Screening point defects in crystals that contain aluminium for a given maximum gap near the Fermi level

The aim is to find, among 8 point defects in crystals that contain aluminium, one with a maximum gap near the Fermi level of 0.53 eV (tolerance 0.07 eV). Each candidate is calculated in turn with r2SCAN+rVV10 in VASP. From earlier calculations, the candidates have the following changes in volume per atom:

| candidate | crystal structure | defect | change in volume (%) |
|---|---|---|---|
| Al3GaO6 | R3 | Pb-doped, cell of 40 atoms | 4.799 |
| LiAlO2 | R-3m | Cd-doped, cell of 64 atoms | 5.068 |
| Al4TeSe2S | P3m1 | Bi-doped, cell of 32 atoms | 2.482 |
| Al2Ga3Sb5 | I-4m2 | 20% Bi | 1.613 |
| HgAl2Se4 | C2 | 25% Sn, +3% biaxial strain in the (110) plane | 2.675 |
| AlInSbP | R3m | 25% Be | −3.439 |
| Sc2AlN3 | P-3m1 | O-doped, cell of 24 atoms | −0.362 |
| Al4C3 | R-3m | As-doped, +1.5% biaxial strain in the (0001) plane, cell of 28 atoms | 2.634 |

Among point defects in crystals that contain aluminium, a larger change in volume per atom has mostly gone with a larger maximum gap near the Fermi level in earlier results. The choice follows this. First up is Bi-doped Al4TeSe2S: 0.66 eV. Too high. Next is Al2Ga3Sb5 with 20% Bi, with the smaller change in volume per atom of 1.613 %, giving 0.56 eV. This lies close enough to the target of 0.53 eV, which makes this crystal the answer.